The 16 crystals that contain oxygen are searched for a band gap of 4.96 eV, within 0.20 eV, by calculating one candidate at a time with r2SCAN in GPAW. Before these calculations, each structure was relaxed with PBEsol. Each candidate's mean atomic mass is known beforehand and listed below.

| candidate | structure | mean atomic mass (u) |
|---|---|---|
| ScGaCu2O4 | P-3m1 | 38 |
| Ba2HfTiO6 | Amm2 | 60 |
| HfO2 | fluorite | 70 |
| LuAlO3 | I4/mcm | 50 |
| Mg4HfSiO8 | F-43m | 31 |
| Si3GeO8 | P3m1 | 24 |
| KAuO2 | P2_1/c | 67 |
| NbAsO4 | Pna2_1 | 39 |
| CsAlSiO4 | Pna2_1 | 36 |
| Ce2O3 | P-3m1 | 66 |
| ZrHfO4 | P-4m2 | 56 |
| AlGaO3 | R-3 | 29 |
| PdRh2O4 | spinel | 54 |
| Zr2HfNbO8 | I-42m | 48 |
| AlIn3O6 | R3 | 47 |
| SiO2 | P2_13 | 20 |

For crystals that contain oxygen, earlier results link a higher mean atomic mass mostly to a smaller band gap. The search uses this to choose candidates. The first candidate is KAuO2, with a band gap of 1.25 eV. The result is too low, so NbAsO4 follows, with a lower mean atomic mass of 39 u. It yields 3.18 eV. This is too low, so a crystal with a lower mean atomic mass comes next: AlGaO3, with 29 u. It gives 4.87 eV. The result is within the tolerance, and this crystal is the one sought.